At which biaxial strain in the (001) plane does the maximum atomic spin moment of ZnFeAsCl (Cm) come to 3.14 μB, within 0.01 μB? Calculations with LDA in SIESTA are used to answer this. All crystal structures were relaxed beforehand with PBE+D3(BJ). Calculations are available only at the following settings: -2.4, -1.2, 0, +1.2 and +2.4 %.

The search begins at 0 %, which gives 3.17 μB. The value is too high. As a single run gives no direction, a second is made at -1.2 %, giving 3.14 μB. This value is acceptable, being within the tolerance, and the search concludes with two runs in all.